Goal of this search: a mean nearest-neighbour distance of 3.22 Å for PbTe (rock salt), with a tolerance of 0.01 Å. The setting varied is strain along [001] under uniaxial stress. Calculations use r2SCAN in VASP. Each run must use one of the listed settings. These are -1.5, -1, -0.5 and 0 %.

The search begins at 0 %, with a result of 3.27 Å. We know that stretching a crystal usually moves its atoms apart. The current value is too high. This points to -1 % as the next setting. The result is 3.24 Å. By a straight line through the last two points, the target lies at about -1.67 %. The run at -1.5 %, the nearest setting, gives 3.22 Å. This is close enough to 3.22 Å. The answer is -1.5 %, with 3.22 Å, after three runs.